We determine the strain along [0001] under uniaxial stress at which the mean nearest-neighbour distance of Al4GaAs5 (R3m) reaches 2.444 Å to within 0.001 Å, using PBEsol calculations in VASP 6.6.1. No settings other than -1.2, 0, +1.2 and +2.4 % were included in the calculations.

Starting at 0 %, we obtain 2.458 Å.
The result to date is too high. It is established that stretching a crystal usually moves its atoms apart, so the search continues with −1.2 %, for which a value of 2.444 Å is obtained.
Agreement with 2.444 Å is thus achieved within the tolerance, concluding the search after two runs.